Which of the crystals of four elements has the wanted band gap

Goal: a band gap of 3.48 eV, within 0.20 eV, among 10 crystals of four elements. The band gap comes from AM05 calculations in ABINIT, one candidate at a time. Structural relaxation was done beforehand with PBEsol.

The mean atomic mass of each candidate is already known and is listed below.

\begin{tabular}{lrr}
\hline
candidate & structure & mean atomic mass (u) \\
\hline
Sc2ZrAs2Se2 & Pmmm & 70 \\
YInH6O6 & P-6 & 22 \\
ZrHf2SiO8 & I-4m2 & 50 \\
KScTi2O6 & P4/mmm & 28 \\
Sc2ZrAs2S2 & Pmmm & 56 \\
MgPbSeS & P3m1 & 86 \\
Zr2SiGeO8 & I-4 & 34 \\
Zr2HfSnO8 & I-42m & 51 \\
LuYSi2O7 & C2 & 39 \\
ZrTiPb2O6 & Fm-3m & 65 \\
\hline
\end{tabular}

For crystals of four elements, those whose mean atomic mass is higher have mostly had a band gap that is smaller, according to earlier results. That guides which candidate comes next. Starting with LuYSi2O7, the band gap is 4.94 eV. Too high, so I pick Sc2ZrAs2S2, whose mean atomic mass is higher at 56 u. Its result is 0.00 eV. A linear estimate from the last two results gives a mean atomic mass of about 44 u. The closest remaining candidate is ZrHf2SiO8 (50 u). Its result is 4.20 eV. A straight line through the last two results puts the target at a mean atomic mass of about 51 u. Of those left, Zr2HfSnO8 comes nearest (51 u). It gives 3.69 eV. Summary after four runs: the search found no crystal. With 3.48 eV as the target, the search rule and the results in hand place the wanted mean atomic mass between 51 u and 56 u, and no remaining candidate has a value there. The closest result was 3.69 eV, for Zr2HfSnO8.